Searching crystals that contain iron for a given formation energy

We look among 10 crystals that contain iron for one whose formation energy is -0.58 eV/atom, to within 0.02 eV/atom. Each candidate is calculated separately with LDA in CP2K. Earlier calculations give the volume per atom for each candidate, as follows.

```
candidate  structure  volume per atom (Å³)
FeS           P4/nmm                 15.16
CaFe2As2      I4/mmm                 15.34
TlFe3Te3      P6_3/m                 21.42
Fe3NiP4           Pm                 10.93
FeTe2           Pnnm                 20.48
FeSe2           Pnnm                 15.71
Fe2Te3Se          Pm                 19.32
FeCoSb2PS         Pm                 16.04
InFeH2Se4         Pm                 18.84
FeSe2       P6_3/mmc                 17.89
```

The choice is guided by earlier results for crystals that contain iron, in which a larger volume per atom mostly meant a higher formation energy.

FeS first. Its formation energy is -0.70 eV/atom.

Too low, so we go to a larger volume per atom: FeCoSb2PS (16.04 Å³), which gives -0.35 eV/atom.

Linear estimate from the last two results: a volume per atom of about 15.46 Å³. The closest remaining candidate is CaFe2As2 (15.34 Å³). Result: -0.58 eV/atom.

That fits, so the search stops with this crystal after three runs.